**Which strain along [0001] under uniaxial stress gives Mo2TeSeS2 (P3m1) the wanted volume per atom**

This search looks for the strain along [0001] under uniaxial stress that gives Mo2TeSeS2 (P3m1) a volume per atom of 19.95 Å³, within 0.04 Å³. Each run is a calculation with PET-MAD-S 1.6+D3(BJ) in UPET 0.3.1. Runs were possible at a fixed set of values, namely -2, -1, 0, +1 and +2 %.

At 0 %, the first calculation yields 20.14 Å³. A known effect guides the next step: stretching a crystal usually gives it more volume. The value so far is too high. So the search moves to -2 %. That run gives 19.77 Å³.

A linear estimate from the last two runs puts the target near -1.0 %. We run at -1 %, the nearest setting. The result is 19.94 Å³. It lies within the tolerance of the target. No further run is needed.

All of the calculations described so far appear below. They are listed in the order they were run.

| strain (%) | volume per atom (Å³) |
|---|---|
| 0 | 20.14 |
| -2 | 19.77 |
| -1 | 19.94 |